Calculations with PBEsol in VASP are carried out at several settings of biaxial strain in the (0001) plane in order to determine where the density of TaNbCN (P6_3mc) reaches 11.58 g/cm³, within 0.02 g/cm³. Calculations are available only at the following settings: -1.6, -0.8, 0, +0.8 and +1.6 %.

At 0 %, the starting point, the calculation returns 11.35 g/cm³. The present value is too low. As stretching a crystal usually lowers its density, the appropriate next setting is −1.6 %. The calculation at this setting gives 11.59 g/cm³.

The result matches the target within the tolerance, and the workflow stops after two runs. From the runs on either side, the setting that gives exactly 11.58 g/cm³ is estimated by interpolation to be about −1.533 %.